The question is which of 12 crystals that contain lead has a density of states near the Fermi level of 0.559 states/eV per atom, within 0.010 states/eV per atom. We calculate the density of states near the Fermi level one candidate at a time, with PBE in SIESTA. The structures used here were not relaxed with the same method. They had been relaxed earlier with r2SCAN. Each candidate's mean atomic mass is known in advance. Here they are.

```
candidate   structure  mean atomic mass (u)
LaNbAlPbO6      F-43m                 56.20
SrNb2PbO6      P4/mmm                 57.66
SrNb2PbO6       I-42m                 57.66
CdPbTe2          R-3m                143.70
Si3GePb2         F222                 95.21
ZrNbPb2O6       Fm-3m                 69.45
TaPb2BiO6      P4/mmm                 90.03
SrAl2PbO6      P4/mmm                 44.48
PtSnPb4C4        P3m1                119.06
Y3PbC           Pm-3m                 97.19
Al3Pd4Pb           R3                 89.23
GePb2C             Cm                124.76
```

In earlier results for crystals that contain lead, the mean atomic mass and the density of states near the Fermi level mostly move in opposite directions: a higher mean atomic mass tends to come with a lower density of states near the Fermi level. This informs which candidate we take.

Our first choice is PtSnPb4C4. The result is 0.461 states/eV per atom. That is too low, so we turn to a crystal with a lower mean atomic mass: Y3PbC, whose mean atomic mass is 97.19 u. It gives 0.465 states/eV per atom. The value falls short, so we go to ZrNbPb2O6, whose mean atomic mass of 69.45 u is lower. We obtain 0.381 states/eV per atom. The result for ZrNbPb2O6 moved away from the target, against the rule of thumb, so the mean atomic mass is not all that counts. We continue with the search. Since the value is too low, we pick a candidate with a lower mean atomic mass. That is SrAl2PbO6, at 44.48 u, which yields 0.562 states/eV per atom. With this crystal the target of 0.559 states/eV per atom is met, and the search ends after four runs.